# Selecting from crystals that contain yttrium by effective electron mass

Out of 8 crystals that contain yttrium, one with an effective electron mass of 0.365 mₑ is sought, within 0.020 mₑ. Each candidate is calculated in turn with LDA in FLEUR. The structures were relaxed with a different method, r2SCAN, before these calculations.

Previous calculations provide the band gap for all candidates:

| candidate | structure | band gap (eV) |
|---|---|---|
| YGaN2 | P3m1 | 0.9 |
| LiYO2 | P6_3/mmc | 3.3 |
| YTlSe2 | I4/mcm | 1.3 |
| YIn2N3 | C2/c | 0.9 |
| LaYAl2O6 | R32 | 4.4 |
| YSc2InN4 | I4/mmm | 0.6 |
| LiYRhSb | F-43m | 0.8 |
| La2YAl3O9 | P-3m1 | 3.2 |

Earlier results for crystals that contain yttrium show that those with a larger band gap mostly have a larger effective electron mass. This guides the choice of the next candidate. YIn2N3 is calculated first. The result is 0.134 mₑ. Since the value is too low, YTlSe2 is chosen next for its larger band gap, 1.3 eV. It gives 0.355 mₑ. This crystal is the one that was looked for, and the search ends after two runs.